The task is to find, among 14 crystals that contain arsenic, one with a mean nearest-neighbour distance of 2.4164 Å (within 0.0200 Å). Candidates are calculated one by one using PBE in GPAW.

Already known for all candidates is the mean atomic mass, listed below.

```
candidate   structure  mean atomic mass (u)
ScAlGa2As4         Pm                  63.9
FeAsO3            R3m                  35.8
ZrAs         P6_3/mmc                  83.1
TiAlAs           Fdd2                  49.9
In8AsP7            R3                  75.6
Ga3AsP2            Cc                  57.7
Li3As        P6_3/mmc                  23.9
Cd2BiAsS6       P-31c                  70.1
AlGa2As3           Cc                  65.2
NbAs           I4_1md                  83.9
Fe2SbAsS2          Pc                  62.1
Mg2Ge2AsP3         C2                  45.2
AlGaIn2As4         Cm                  78.3
ZrAs        NiAs type                  83.1
```

The choice is guided by earlier results for crystals that contain arsenic. There, crystals with a higher mean atomic mass mostly had a larger mean nearest-neighbour distance.

The first candidate is NbAs. Its mean nearest-neighbour distance comes out at 2.6296 Å. Since the result is too high, we turn to ScAlGa2As4, which has a lower mean atomic mass (63.9 u). It gives 2.5115 Å. Drawing a straight line through the last two results, the target should lie near a mean atomic mass of 47.8 u. The closest remaining candidate is TiAlAs (49.9 u), which gave 2.6480 Å. The result for TiAlAs moved away from the target, against the rule of thumb. So the mean atomic mass is not all that counts. Since the result is too high, we turn to FeAsO3, which has a lower mean atomic mass (35.8 u). It gives 1.8669 Å. The linear estimate is a mean atomic mass of about 45.7 u. Mg2Ge2AsP3, whose mean atomic mass is 45.2 u, comes nearest and gives 2.4201 Å. That matches 2.4164 Å within the tolerance, so this is our crystal.